**Finding the biaxial strain in the (001) plane that gives ZrHfO4 (I4_1/a) a chosen volume per atom**

We look for the biaxial strain in the (001) plane at which the volume per atom of ZrHfO4 (I4_1/a) reaches 11.67 Å³ within 0.03 Å³, and answer this with r2SCAN calculations in VASP. The available settings are 0, +1, +2 and +3 %, and no others.

Our first run uses +2 % and returns 11.49 Å³.

The value so far is too low. Since stretching a crystal usually gives it more volume, the next run moves to +3 %, which gives 11.68 Å³.

The result meets the target within the tolerance, and the search stops after two runs.